The question here is at which biaxial strain in the (11-20) plane the in-plane stress of Ta2W3CN4 (P-6m2) reaches 7.46 GPa, within 2.00 GPa. Calculations with PBEsol in VASP are used to answer it. The available settings are limited to -2, -1, +1 and +2 %, and no runs are possible between or beyond them.

We start at -2 %, which gives -16.43 GPa.

The value so far is too low. Since more stretching needs more tensile stress, the next run moves to +1 %, which gives 7.73 GPa. With this result inside the tolerance, the search for 7.46 GPa is complete after two runs.